This search targets a lattice thermal conductivity at 300 K of 86 W/(m K) (within 5 W/(m K)) among 13 crystals of space group P3m1. I calculate candidates one by one with PET-OMat-S+D3(BJ) in UPET. For guidance, the table below gives the known mean atomic mass of each candidate.

```
candidate     mean atomic mass (u)
GaInBP3                         48
AlBPN                           21
ScInN2                          47
Ga5InSb6                        99
ScAlN2                          25
Ga5InN6                         46
GaAlAs2                         62
Ga5InAs6                        76
Ga4In2Sb3As3                    92
CuInS2                          61
Al5GaN6                         24
Al2InAs3                        66
Cd3TeS2                         88
```

I guide the selection by a trend seen in earlier results for crystals of space group P3m1: a higher mean atomic mass mostly comes with a lower lattice thermal conductivity at 300 K.

Cd3TeS2 is calculated first and gives 2 W/(m K).

With the result below the target, I move to GaInBP3, whose mean atomic mass of 48 u is lower. The calculation gives 9 W/(m K).

The value lies below the target, so I select AlBPN, with a lower mean atomic mass of 21 u. I find 187 W/(m K).

Too high. A crystal with a higher mean atomic mass comes next, namely ScInN2 at 47 u, which gives 60 W/(m K).

A linear estimate from the last two points gives a mean atomic mass of about 42 u. I therefore calculate Ga5InN6, with 46 u the closest remaining, and get 85 W/(m K).

I therefore take this crystal as the one I was looking for, since its result meets the target within the tolerance. In total I made five runs.